### Finding the pressure that gives Cu2O (Pn-3m) a chosen mean nearest-neighbour distance

This section looks for the pressure that gives Cu2O (Pn-3m) a mean nearest-neighbour distance of 1.835 Å, allowing a tolerance of 0.003 Å. The calculations were carried out with PBEsol in VASP. In practice, runs were possible at the following settings and no others: 0, 4, 8 and 16 GPa.

I started at 4 GPa, which gives 1.815 Å.

It is known that pressure usually brings the atoms closer together. As the result up to this point was too low, this pointed towards 0 GPa, which gave 1.833 Å. This lies close enough to the target of 1.835 Å, and the search was therefore stopped after two runs.